Search for the thickness of a film with (100) faces that gives SiO2 (rutile) the wanted ionisation energy

At which thickness of a film with (100) faces does the ionisation energy of SiO2 (rutile) reach 8.56 eV, within 0.01 eV? This was determined with PBE calculations in VASP. Before these calculations, the structures had been relaxed with PBEsol. At 6.3, 8.4, 10.5 and 12.6 Å, and at no other setting, runs could be performed.

The first run, at 10.5 Å, gives 8.60 eV. To see which way to move from a value that is too high, the setting is changed to 6.3 Å, where the result is 8.73 eV. The last step went the wrong way, so the next run is at 12.6 Å, on the other side, and gives 8.56 eV. With this value inside the tolerance, the search is complete.